Using CP2K 2026.2 and LDA, the formation energy of 16 crystals that contain arsenic is calculated one candidate at a time until a value of -0.233 eV/atom within 0.020 eV/atom is found. The table below lists the known mean atomic mass of each candidate.

```json
[
  {"candidate": "MoAs (P6_3/mmc)", "mean atomic mass (u)": 85.4},
  {"candidate": "Ga2In4As3P3 (P3m1)", "mean atomic mass (u)": 76.4},
  {"candidate": "CdSnAs2 (Aem2)", "mean atomic mass (u)": 95.2},
  {"candidate": "GaIn4BAs3P3 (Cm)", "mean atomic mass (u)": 71.5},
  {"candidate": "Ga5BSb5As (Pmm2)", "mean atomic mass (u)": 86.9},
  {"candidate": "AlInAs2 (P3m1)", "mean atomic mass (u)": 72.9},
  {"candidate": "InSbAsN (P3m1)", "mean atomic mass (u)": 81.4},
  {"candidate": "AlIn2AsP2 (Imm2)", "mean atomic mass (u)": 65.6},
  {"candidate": "Al2Ga5Sb4As3 (R3m)", "mean atomic mass (u)": 79.6},
  {"candidate": "ZnGeAs2 (I-42d)", "mean atomic mass (u)": 72.0},
  {"candidate": "AlIn4Sb4As (P4mm)", "mean atomic mass (u)": 104.8},
  {"candidate": "SbAsTeSe2 (R3m)", "mean atomic mass (u)": 96.4},
  {"candidate": "YAl2Ga2InAs6 (Cm)", "mean atomic mass (u)": 70.6},
  {"candidate": "Ga2BAs3 (P3m1)", "mean atomic mass (u)": 62.5},
  {"candidate": "Ni6BAs2 (P-62m)", "mean atomic mass (u)": 57.0},
  {"candidate": "Ga2InSb2As (Cm)", "mean atomic mass (u)": 95.5}
]
```

Among crystals that contain arsenic, a higher mean atomic mass has mostly gone with a higher formation energy in earlier results. The choice of candidate is guided by this.

The search starts with Ni6BAs2, which gives -0.333 eV/atom.

As the last value lies below the target, AlIn2AsP2, with a higher mean atomic mass of 65.6 u, follows. It yields -0.337 eV/atom.

Contrary to the rule of thumb, the value for AlIn2AsP2 lies further from the target. The mean atomic mass is therefore not the only factor, and the search goes on. With the result too low, AlInAs2 is calculated next, as its mean atomic mass of 72.9 u is higher. The value obtained is -0.324 eV/atom.

A higher mean atomic mass is sought because the last value is too low. The candidate Al2Ga5Sb4As3 (79.6 u) is taken and gives -0.227 eV/atom.

The crystal sought is thereby found, and no further candidates are examined.